A crystal with a chosen formation energy among crystals that contain aluminium

Which of 12 crystals that contain aluminium has a formation energy of -0.32 eV/atom, within 0.05 eV/atom? Each candidate is calculated in turn. The calculations use PET-MAD-S 1.6 in UPET. Each candidate already has a calculated mean nearest-neighbour distance. The values are as follows.

```
candidate           mean nearest-neighbour distance (Å)
ScAlN2 (I4_1/amd)                                  2.03
Nb12Al2GaSn (Fm-3)                                 2.67
Al2In8Sb3AsP6 (Pm)                                 2.57
AlGa4Sb4P (Cm)                                     2.55
AlGaS3 (Cm)                                        2.29
AlGaIn3As2P3 (Cm)                                  2.44
Al2BAsP2 (Imm2)                                    2.23
Sc2AlGaN4 (Imm2)                                   2.08
Al5As2P3 (C2)                                      2.39
Al4Sb2AsP (P3m1)                                   2.51
AlCd2AgSe4 (I-42m)                                 2.49
GaAlP2 (Pmc2_1)                                    2.36
```

Earlier results cover crystals that contain aluminium. In them, a higher formation energy usually accompanies a larger mean nearest-neighbour distance. That trend guides which candidate comes next. The opening candidate is AlGaIn3As2P3, with a result of -0.45 eV/atom. The result is below the target. So a crystal with a larger mean nearest-neighbour distance comes next: AlCd2AgSe4, at 2.49 Å. It yields -0.76 eV/atom. Against the rule of thumb, AlCd2AgSe4 moved the value away from the target. The mean nearest-neighbour distance does not settle everything. The search carries on. To bring the value up, the search moved to a larger mean nearest-neighbour distance: Nb12Al2GaSn, with 2.67 Å, gave -0.23 eV/atom. Drawn straight through the last two results, the line meets the target near 2.64 Å in mean nearest-neighbour distance. Al2In8Sb3AsP6 comes nearest of the rest, at 2.57 Å. The value is -0.31 eV/atom. It matches the target of -0.32 eV/atom. The search stops after four runs.